To find the strain along [010] under uniaxial stress that gives LaCuS2 (P2_1/c) a band gap of 1.466 eV within 0.007 eV, I ran MS2 calculations in VASP. The structures used here were relaxed beforehand with PBEsol. The setup allows runs at -2, -1, 0, +1 and +2 % and at no other settings.

I started at 0 %, which gives 1.434 eV. The value lies below the target. To learn which way to go, a second run was made at +1 %, giving 1.397 eV. The last two runs give a linear estimate of about -0.9 %. The next run is at -1 %, the nearest setting, and gives 1.466 eV. That is close enough to 1.466 eV, so no further runs are needed.